**Search over pressure for a chosen density of In2CdGeO6 (P-6m2)**

For In2CdGeO6 (P-6m2) I look for the pressure that brings the density to 6.64 g/cm³, give or take 0.02 g/cm³, using PBEsol in Quantum ESPRESSO 7.5. The settings available to me are 0, 2.5, 5, 7.5 and 10 GPa, and no others.

I start at 0 GPa, which gives 6.52 g/cm³.

The value so far is too low. Since pressure raises the density, I moved to 2.5 GPa, which gives 6.65 g/cm³. This is close enough to 6.64 g/cm³, and the search ends.